The task is to determine the biaxial strain in the (10-10) plane that brings the mean nearest-neighbour distance of ScInO3 (R3c) to 2.081 Å ± 0.001 Å, by calculations with PBEsol in VASP. Only the settings -1.5, -0.75, 0, +0.75 and +1.5 % can be computed.

A first calculation at 0 % yields 2.074 Å. The current result is too low, and stretching a crystal usually moves its atoms apart. This points to +1.5 % as the next setting. The run there gives 2.081 Å. This is within the tolerance, and the search ends.